The aim is the biaxial strain in the (0001) plane giving Al2SbAs (R3m) a density of 3.938 g/cm³, within 0.009 g/cm³, found by r2SCAN calculations in VASP 6.6.1. Values exist only at -1.5, -0.75, 0, +0.75 and +1.5 %, with no intermediate settings.

Initially, at 0 %, the value is 3.983 g/cm³. The value so far is too high. Since stretching a crystal usually lowers its density, the next run uses +0.75 %, which gives 3.939 g/cm³. The target of 3.938 g/cm³ is thus met within the tolerance.